Target: a band gap of 0.666 eV, within 0.050 eV. Candidates: 11 crystals that contain antimony. I calculate them one by one with r2SCAN, in VASP. Structural relaxation was done separately, with PBEsol.

I already have the mean atomic mass for each candidate. It is listed here:

| candidate | mean atomic mass (u) |
|---|---|
| GaSb (R-3m) | 95.7 |
| Si2Sb2O (Cmc2_1) | 63.1 |
| InAg9AuSb (Pm) | 117.0 |
| Al2GaSb2As (Cm) | 73.7 |
| Cd3SbAs (Cmme) | 106.8 |
| Al5Sb3As2 (Imm2) | 65.0 |
| GeBiSbSe4 (I-4m2) | 102.8 |
| ScSbTe2S (Pm) | 90.8 |
| Ca2SbCl (P3m1) | 59.3 |
| AlIn2Sb3 (P-3m1) | 103.7 |
| Cu12Sn3Sb (Fmm2) | 77.5 |

I rely on a trend seen in earlier results for crystals that contain antimony: a higher mean atomic mass usually means a smaller band gap.

First candidate: Al5Sb3As2. Result: 1.253 eV. That is above the target. Next is ScSbTe2S, with a higher mean atomic mass of 90.8 u. Result: 0.959 eV. A straight line through the last two results puts the target at a mean atomic mass of about 116.5 u. Of those left, InAg9AuSb comes nearest, at 117.0 u. It gives 0.000 eV. Linear estimate: the target lies near a mean atomic mass of 98.8 u. The closest remaining candidate is GaSb (95.7 u), which gives 0.000 eV. The search did not find the crystal. I expect its mean atomic mass to be between 90.8 u and 95.7 u, given the results so far and the rule that guided the search. No untried candidate lies in that window. The nearest was ScSbTe2S, at 0.959 eV.